# Which biaxial strain in the (010) plane gives PtRuRe2Si2 (Pmn2_1) the right mean nearest-neighbour distance

We want to find the biaxial strain in the (010) plane at which PtRuRe2Si2 (Pmn2_1) has a mean nearest-neighbour distance of 2.3759 Å, give or take 0.0030 Å. To get there, we run PBEsol in VASP. Keep in mind that the choices are -0.8, 0, +0.8 and +1.6 %. We can't do a run at any other setting.

First try: 0 %, which gives 2.3565 Å. We know that stretching a crystal usually moves its atoms apart. With the current value too low, the sensible next step is +0.8 %, and that gives 2.3681 Å. A linear estimate based on the last two runs says about +1.34 %. The nearest setting we have is +1.6 %, giving 2.3824 Å. We end up between +0.8 % and +1.6 %, two adjacent settings whose results straddle 2.3759 Å. Neither is close enough. If we pick the nearer, that's +1.6 % at 2.3824 Å, and a straight line between the two results crosses the target at around +1.24 %.